The electronic permittivity of Al3GaO6 (R3) is to be brought to 5.0, within 0.1, by a suitable choice of share of Al replaced by In. The calculations use PBEsol in VASP 6.6.1. Only the settings 0, 33.3, 66.7 and 100 % are available for runs.

The search starts at 0 %, with a result of 3.5. The search began at the edge of the available settings, where the result came out too low. This leaves one direction open, and the run with 66.7 % gives 4.4. The value moved toward the target without reaching it. Going further, to 100 %, gives 5.0. The result lies within the tolerance, and the search stops here.

The following table records each of these runs in sequence, from the first to the last.

| share replaced (%) | electronic relative permittivity |
|---|---|
| 0 | 3.5 |
| 66.7 | 4.4 |
| 100 | 5.0 |